A target electron affinity among films with (11-20) faces

Among 14 films with (11-20) faces, the task is to identify a crystal whose electron affinity equals 3.740 eV within 0.060 eV. Each candidate in turn is calculated with HSE06 in VASP. The crystal structures were not relaxed with the method used for the properties but, in a preceding step, with PBE. The following table collects the band gap of every candidate, taken from earlier calculations.

| candidate | crystal structure | film | band gap (eV) |
|---|---|---|---|
| ZnCdHgSe3(11-20) | P3m1 | 6.4 Å | 2.071 |
| MgZnO2(11-20) | R3m | 8.2 Å | 3.396 |
| ZnHgSeS(11-20) | P3m1 | 8.3 Å | 2.239 |
| PbAs2O6(11-20) | P-31m | 5.0 Å | 4.889 |
| MgGeN2(11-20) | P3m1 | 9.7 Å | 1.905 |
| Cd2TeSe(11-20) | P3m1 | 6.8 Å | 2.432 |
| Al4AsP3(11-20) | R3m | 5.9 Å | 1.039 |
| Ga2In2AsPN2(11-20) | – | 8 Å, P at the surface | 1.186 |
| Si2GeSn(11-20) | P3m1 | 6.2 Å, H-capped | 2.674 |
| HgZnTe2(11-20) | P3m1 | 9.0 Å | 1.876 |
| LuYSe2F2(11-20) | R-3m | 8.1 Å | 3.237 |
| InBPN(11-20) | R3m | 10.2 Å | 0.959 |
| Sn3Te2Se(11-20) | P-3m1 | 4.5 Å | 1.472 |
| AlInSbAs(11-20) | R3m | 4.4 Å | 2.136 |

The choice was guided by a trend seen in earlier results for films with (11-20) faces, namely that a larger band gap mostly comes with a smaller electron affinity. For Al4AsP3(11-20), the first candidate, the electron affinity is 4.935 eV. With the result too high, LuYSe2F2(11-20) is chosen next for its larger band gap of 3.237 eV. It gives 2.658 eV. By a linear estimate from the last two runs, the target lies at a band gap of about 2.193 eV. The calculation for the nearest remaining candidate, ZnHgSeS(11-20) with 2.239 eV, gives 4.230 eV. A linear estimate from the two most recent results places the target near a band gap of 2.550 eV. Among the crystals left, Cd2TeSe(11-20), with 2.432 eV, is closest and yields 3.712 eV. Since this lies within the tolerance, the crystal in question is the one sought, and the search stops after four runs.